Tuning the shear modulus of KH (rock salt) through the share of K replaced by Na

Calculations with r2SCAN+D3(BJ) in GPAW 26.7.0 are used to find the share of K replaced by Na at which the shear modulus of KH (rock salt) comes to 11.6 GPa, within 0.6 GPa. The available runs cover 0, 25, 50, 75 and 100 % and nothing in between.

A first run at 25 % returns 13.2 GPa.

The value is above the target. One point gives no direction, so we try 50 % next and get 15.3 GPa.

A linear estimate based on the last two runs lands at about 6 %, so the next run uses 0 %, the nearest available setting. It gives 11.7 GPa.

This result falls inside the tolerance, and the search stops here.